# Exercise: screening crystals of space group Pmc2_1 by mean nearest-neighbour distance

Among 14 crystals of space group Pmc2_1, one with a mean nearest-neighbour distance of 1.953 Å, within 0.030 Å, is to be found. Candidates are calculated one by one with PBEsol in Quantum ESPRESSO 7.5.

For each candidate, the mean atomic mass is known in advance. It is listed here.

```
candidate   mean atomic mass (u)
GaInAsP                    72.61
AlBSbN                     43.39
TaVO5                      44.56
FeCoB2                     34.10
ZrTaSi2                    82.09
CoAgSi2                    55.74
HgCdTe2                   142.05
InAlSb2                    96.33
TiNi2MoSi2                 52.90
PtRuSiGe                   99.22
CrFeAs2                    64.42
GaInN2                     53.14
FePdB2                     45.97
Pt2SiGe                   122.72
```

Earlier calculations on crystals of space group Pmc2_1 show that the mean nearest-neighbour distance mostly increases with the mean atomic mass. This rule, which we apply only to crystals of space group Pmc2_1, guides the choice.

1. The first candidate is PtRuSiGe, and its mean nearest-neighbour distance comes out as 2.430 Å.
2. Too high. We therefore choose TiNi2MoSi2, whose mean atomic mass is lower (52.90 u), and find 2.358 Å.
3. This is too high, so we turn to a crystal with a lower mean atomic mass: FeCoB2, with 34.10 u. It gives 1.950 Å.

This is the crystal we were looking for, so the search ends after three runs.